Among 12 crystals that contain tin, we look for one that reaches a formation energy of −0.48 eV/atom, within 0.09 eV/atom, calculating each candidate with r2SCAN+rVV10 in the unnamed code.

For each candidate, the volume per atom is already known from earlier calculations:

| candidate | structure | volume per atom (Å³) |
|---|---|---|
| Ca2SnO4 | Pbam | 12.895 |
| MgSn5O6 | Pmm2 | 17.117 |
| HfSnSe4 | P-3m1 | 25.823 |
| TiTa2SnO8 | I-42m | 11.353 |
| SnPbCl4 | P4/nmm | 25.896 |
| ZnSnS2 | Pm | 25.477 |
| SiSnPb2P4 | I-4 | 24.422 |
| Sn3Se3S | P2_1/m | 26.148 |
| SnPb3O | Pm-3m | 25.237 |
| MoSnSe2S2 | P3m1 | 21.593 |
| CdSnO2 | P2_1/m | 16.745 |
| MoSnS4 | P2/m | 20.905 |

Among crystals that contain tin, a larger volume per atom mostly goes with a higher formation energy, as earlier results show. The search uses this to choose its candidates. Starting with HfSnSe4, we find a formation energy of −0.99 eV/atom. The value falls short, so the search moves to a larger volume per atom. Sn3Se3S, at 26.148 Å³, returns −0.46 eV/atom. With this result, the search has found the crystal it needs.